**Reaching a target minimum direct gap for SiC (P6_3mc) by adjusting the strain along [0001] under uniaxial stress**

Which strain along [0001] under uniaxial stress gives SiC (P6_3mc) a minimum direct gap of 3.751 eV? We accept any result within 0.008 eV. To find out, we run r2SCAN calculations in the unnamed code. Only the following settings can be chosen for a run: 0, +1, +2 and +3 %.

Our starting point is +1 %. There the calculation gives 3.735 eV.

The value falls short of the target. To learn which way to go, we need another point. At +2 % we obtain 3.692 eV.

This step made things worse. We try the opposite side instead, at 0 %. There we obtain 3.776 eV.

The search ends without a match. The target is 3.751 eV. It lies between the results for 0 % and +1 %, which are neighbouring settings. Neither result is within the tolerance. +1 % comes closest, with 3.735 eV. By linear interpolation, the target would be reached at about +0.6 %.